The task is to find, among 11 crystals that contain cadmium, one whose band gap is 0.49 eV, within 0.05 eV. Candidates are calculated one after another with LDA in GPAW 26.7.0. Before these calculations, the structures were relaxed with r2SCAN. Below, each candidate appears with its mean atomic mass, which is already known.

| candidate | mean atomic mass (u) |
|---|---|
| Zn3CdSe4 (Pmm2) | 78.05 |
| Cd2PbTe2Se (Cm) | 127.70 |
| MgCd4S5 (I-4) | 63.42 |
| CdHg5Te2Se2S2 (C2) | 132.72 |
| Y2Mg3Cd5 (Amm2) | 81.28 |
| ZnCd3S4 (Pm) | 66.36 |
| AlCd2AgSe4 (Amm2) | 84.44 |
| CdTe (NiAs type) | 120.00 |
| CdTe (wurtzite) | 120.00 |
| RbCdBr3 (cubic perovskite) | 87.52 |
| CsCdAs3O6 (R3) | 51.46 |

The choice is guided by earlier results for crystals that contain cadmium, where a higher mean atomic mass mostly went along with a smaller band gap. We start with MgCd4S5. Its band gap comes out as 1.25 eV. The value is above the target. A higher mean atomic mass is therefore sought, and RbCdBr3 (87.52 u) is calculated next, giving 0.51 eV. The result is close enough to 0.49 eV, so we have found the crystal we were after.